**Selecting a crystal by minimum direct gap among crystals of three elements**

Here, 12 crystals of three elements are candidates, and the task is to find one whose minimum direct gap is 1.578 eV, within 0.100 eV. Minimum direct gap is calculated for each in turn with PBE in Quantum ESPRESSO. The table lists the mean atomic mass of each candidate, which is already known.

```json
[
  {"candidate": "ZnCdTe2", "structure": "Pmm2", "mean atomic mass (u)": 108.2},
  {"candidate": "Al5Sb2As3", "structure": "R3m", "mean atomic mass (u)": 60.3},
  {"candidate": "SrZrO3", "structure": "Amm2", "mean atomic mass (u)": 45.4},
  {"candidate": "Ga4AsP3", "structure": "Amm2", "mean atomic mass (u)": 55.8},
  {"candidate": "Mg2Sn3O8", "structure": "P6_3mc", "mean atomic mass (u)": 41.0},
  {"candidate": "Pb7Se5S2", "structure": "R-3m", "mean atomic mass (u)": 136.4},
  {"candidate": "Cd5Te2S3", "structure": "I-4m2", "mean atomic mass (u)": 91.3},
  {"candidate": "Cd5Te3Se2", "structure": "Cm", "mean atomic mass (u)": 110.3},
  {"candidate": "MgZn7O8", "structure": "R3m", "mean atomic mass (u)": 38.1},
  {"candidate": "AlGaO3", "structure": "R32", "mean atomic mass (u)": 28.9},
  {"candidate": "MgCd2S3", "structure": "P6_3mc", "mean atomic mass (u)": 57.6},
  {"candidate": "LuScO3", "structure": "R-3c", "mean atomic mass (u)": 53.6}
]
```

In earlier results for crystals of three elements, crystals with a higher mean atomic mass mostly show a smaller minimum direct gap, and the candidates are chosen accordingly. For the first candidate, ZnCdTe2, the result is 0.735 eV. Since the result is too low, Cd5Te2S3 is chosen for its lower mean atomic mass (91.3 u). It gives 0.414 eV. With Cd5Te2S3, the result moved away from the target, against expectation from mean atomic mass. Other factors play a part, and the search goes on. Al5Sb2As3 follows, as its mean atomic mass of 60.3 u is lower and the last result was too low. The result is 0.473 eV. Too low. Next comes AlGaO3, whose mean atomic mass is lower at 28.9 u, and it gives 3.898 eV. From a linear estimate through the last two results, the target lies near a mean atomic mass of 50.2 u. The closest remaining candidate is LuScO3, at 53.6 u, giving 3.469 eV. MgCd2S3 follows, as its mean atomic mass of 57.6 u is higher and the last result was too high. The result is 1.568 eV. That value lies within the tolerance, and the search among crystals ends here after six runs.